This section searches 13 crystals that contain molybdenum for a transverse speed of sound of 3.46 km/s ± 0.07 km/s. Calculations use PET-OMat-S in UPET, one candidate at a time. Earlier calculations give the following volume per atom for each candidate.

| candidate | volume per atom (Å³) |
|---|---|
| Ta2Mo4CN5 (P3m1) | 10.44 |
| HfMoSi (Ima2) | 16.48 |
| RuMoN2 (P-3m1) | 9.92 |
| Rb4MoSe2S2 (Cmm2) | 36.43 |
| Co3Mo (Cu3Au type) | 11.48 |
| TiCo3Rh3Mo (P4mm) | 12.93 |
| TiTaNbMo3 (Cmm2) | 16.61 |
| Re5Mo3 (P4/mmm) | 15.38 |
| WMoSi2Ge2 (Amm2) | 14.48 |
| Co5IrWMo (Amm2) | 12.14 |
| HfTiMoN3 (P3m1) | 10.53 |
| NbMoSiC (P3m1) | 13.27 |
| CrMo3N2 (C2/m) | 11.55 |

Among crystals that contain molybdenum, a larger volume per atom has mostly gone with a lower transverse speed of sound in earlier results, and the search uses this. Candidate 1: TiTaNbMo3, result 2.17 km/s. Since the value is below the target, RuMoN2 is chosen for its smaller volume per atom (9.92 Å³). Result: 3.49 km/s. This is the crystal being searched for, and the search ends.